This section follows a search through 8 crystals with the wurtzite structure for a band gap of 3.547 eV, with a tolerance of 0.100 eV, where each candidate was calculated in turn with PBE0 in PySCF. The crystal structures used here had been relaxed beforehand with PBE. The candidates are listed below together with their mean atomic mass, known in advance.

| candidate | mean atomic mass (u) |
|---|---|
| GeSn | 96 |
| AlN | 20 |
| AlP | 29 |
| CuCl | 49 |
| HgSe | 140 |
| GaN | 42 |
| CdS | 72 |
| CdSe | 96 |

Among crystals with the wurtzite structure, a higher mean atomic mass has mostly gone along with a smaller band gap in earlier results, which served as a guide in this search.

1. The search begins with CuCl, which gives a band gap of 2.330 eV.
2. To raise the value, the search moves to a lower mean atomic mass and takes AlN (20 u), which gives 6.274 eV.
3. The two most recent results, joined by a straight line, point to a mean atomic mass near 40 u, and GaN, with 42 u the closest of those left, gives 3.534 eV.

This is the crystal the search was looking for, so no further candidates were examined.